## Finding the biaxial strain in the (001) plane that gives MnPS3 (C2/m) a chosen mean nearest-neighbour distance

We look for the biaxial strain in the (001) plane at which MnPS3 (C2/m) has a mean nearest-neighbour distance of 2.1584 Å. A result within 0.0020 Å of this counts as a match. All runs use rev-vdW-DF2 in VASP. We cannot choose any setting we like here. The only ones we can run are -3, -1.5, 0, +1.5 and +3 %.

The first run, at 0 %, gives 2.1493 Å. At this point the result is too low. Here a basic fact helps us: stretching a crystal usually moves its atoms apart. Following it, we choose +1.5 % for the next run and obtain 2.1590 Å. This meets the target: at +1.5 %, the value is 2.1590 Å, close enough to 2.1584 Å. That took two runs.